Finding the biaxial strain in the (0001) plane that gives CuAuSn2 (P3m1) its wanted density

We ask at which biaxial strain in the (0001) plane the density of CuAuSn2 (P3m1) reaches 10.319 g/cm³, within 0.020 g/cm³, and answer this with calculations using PBEsol in GPAW 26.7.0. We restrict the runs to -3.6, -2.4, -1.2 and 0 %, and no intermediate settings are computed.

At 0 %, the first calculation yields 10.150 g/cm³. The search now has a value that is too low. Because stretching a crystal usually lowers its density, it turns to −2.4 %, and this run produces 10.466 g/cm³. Drawing a straight line through the two latest results puts the target near −1.3 %. At −1.2 %, the closest setting on offer, the result is 10.314 g/cm³. The value now falls within the tolerance, which ends the search after three runs.

The table below lists every run described above, in the order in which it was made.

| strain (%) | density (g/cm³) |
|---|---|
| 0 | 10.150 |
| −2.4 | 10.466 |
| −1.2 | 10.314 |